Target: a longitudinal speed of sound of 9.780 km/s within 0.200 km/s, among 12 crystals that contain nitrogen. Each candidate was calculated individually with PET-OMAD-S using UPET. The mean atomic mass of each candidate, known beforehand, is listed below.

```
candidate   structure  mean atomic mass (u)
Zr2Ti2C3N        R-3m                  41.0
TiTaN2          P-6m2                  64.2
SrHfC3N6           R3                  35.1
Ti4C3N          Pm-3m                  30.2
Ti2NbCN2         Imm2                  38.1
Al2GaAs2N       I-4m2                  47.9
Al3Ga3InN7         Cm                  35.9
SiGe5N8           I-4                  35.9
HfTiCN             Cm                  63.1
Ta2Nb2VN5        C2/m                  66.9
Ti3C2N           Immm                  30.3
Si2CN4         P2_1/m                  17.7
```

Among crystals that contain nitrogen, a higher mean atomic mass has mostly gone with a lower longitudinal speed of sound in earlier results, and the selection was made accordingly.

The calculation for Zr2Ti2C3N, taken first, yields 8.624 km/s. The value lies below the target. Ti3C2N, whose mean atomic mass is lower at 30.3 u, was calculated next and gives 9.681 km/s. With this result within the tolerance, the search is complete. It required two runs.